Using PBEsol in the unnamed code, we search for the share of Si replaced by Ge at which the volume per atom of VW2Si6 (C2/m) equals 14.1 Å³ to within 0.1 Å³. The only settings at which we can run the calculation are 0, 33.3, 50, 83.3 and 100 %.

The search opens with a run at 33.3 %, which gives 13.6 Å³. That lies below the target. With only one run we do not yet know which way to move, so we add a run at 0 %, which yields 13.1 Å³. Since the last step took us away from the target, we try 83.3 %, on the opposite side, where the calculation gives 14.4 Å³. A straight line through the last two runs reaches the target at about 64 %. The nearest available setting is 50 %, which gives 13.9 Å³. No available setting meets the target of 14.1 Å³. It lies between the results for 50 % and 83.3 %, which are neighbours, but both miss the tolerance. Of these, 50 % comes closest with 13.9 Å³, and linear interpolation places the target at about 63 %.